## Searching crystals of three elements for a target maximum zone-centre phonon frequency without LO shift

Using SevenNet-0 in SevenNet, we look through 14 crystals of three elements one by one for a maximum zone-centre phonon frequency without LO shift of 516 cm⁻¹, within 20 cm⁻¹.

The mean nearest-neighbour distance of each candidate is already known from earlier calculations and is listed below.

```
candidate                  mean nearest-neighbour distance (Å)
Ga2CO (P3m1)                                            1.9733
TiSnS4 (Imma)                                           2.4731
HfVO4 (I4_1md)                                          1.9636
Ti3Mn4Mo (Fmmm)                                         2.5707
TiTaW2 (P4mm)                                           2.7450
TiMoGe (R3m)                                            2.5950
AlCoCu (P3m1)                                           2.5074
PbZrO3 (cubic perovskite)                               2.2787
ZrNi2Sb (P6_3/mmc)                                      2.6128
AlCuIr (P3m1)                                           2.5340
CdCo2Si (P4/mmm)                                        2.4488
AlCuTe2 (Pmn2_1)                                        2.5828
AlCoRh (Pmmm)                                           2.5048
HfTa5C6 (C2/m)                                          2.2412
```

In earlier work on crystals of three elements, the maximum zone-centre phonon frequency without LO shift has generally been lower where the mean nearest-neighbour distance is larger, so we pick candidates with that in mind.

For TiSnS4, the first candidate, the calculated maximum zone-centre phonon frequency without LO shift is 299 cm⁻¹.

The result is too low. Choosing a smaller mean nearest-neighbour distance, we take HfTa5C6, whose mean nearest-neighbour distance is 2.2412 Å, and get 635 cm⁻¹.

The last two results, taken on a straight line, reach the target at a mean nearest-neighbour distance of approximately 2.3233 Å. The candidate closest to this value is PbZrO3 (2.2787 Å), for which the result is 514 cm⁻¹.

This is the crystal in question, found after three runs.